Determination of the strain along [010] under uniaxial stress that gives LaLuO3 (Pnma) the required mean nearest-neighbour distance

At which strain along [010] under uniaxial stress does LaLuO3 (Pnma) attain a mean nearest-neighbour distance of 2.2451 Å, within a tolerance of 0.0008 Å? Calculations with SevenNet-l3i5 in SevenNet are used to answer this. Calculations are available only at the following settings: -3, -1.5, 0, +1.5 and +3 %.

The search begins at 0 %, where the result is 2.2429 Å.

With the value too low, the relation that stretching a crystal usually moves its atoms apart determines the side on which to continue. The run at +1.5 % returns 2.2467 Å. No available setting reproduces 2.2451 Å within the tolerance. The neighbouring settings 0 % and +1.5 % bracket the target, and the better of them, +1.5 %, gives 2.2467 Å. A straight line through both results reaches the target at approximately +0.9 %.